Objective: identify which of 9 crystals that contain indium has an effective electron mass of 0.551 mₑ, within 0.020 mₑ. The effective electron mass is calculated for one candidate at a time with r2SCAN in VASP.

The candidates and their minimum direct gap, as obtained in earlier calculations:

| candidate | structure | minimum direct gap (eV) |
|---|---|---|
| Al2InAsP2 | Imm2 | 1.53 |
| YInN2 | C2/m | 1.84 |
| ZnIn4P4S | R3m | 0.99 |
| YScInN3 | Pm | 1.70 |
| GaInSeS | Pmn2_1 | 1.95 |
| AlInCu2O4 | P-3m1 | 1.81 |
| Y2AlInN4 | P3m1 | 1.49 |
| Ga2In3P5 | C2 | 1.45 |
| ScInCu2O4 | P2/m | 1.72 |

The choice is guided by earlier results for crystals that contain indium: in these, the effective electron mass is mostly larger where the minimum direct gap is larger. Candidate 1: ZnIn4P4S. Calculated effective electron mass: 0.098 mₑ. The value is too low. YScInN3, with its larger minimum direct gap of 1.70 eV, is calculated next and yields 0.485 mₑ. Joining the last two results by a straight line gives a minimum direct gap of about 1.82 eV for the target. The closest candidate left is AlInCu2O4, at 1.81 eV, which yields 0.541 mₑ. The value lies within the tolerance around the target of 0.551 mₑ, so this crystal is the one sought.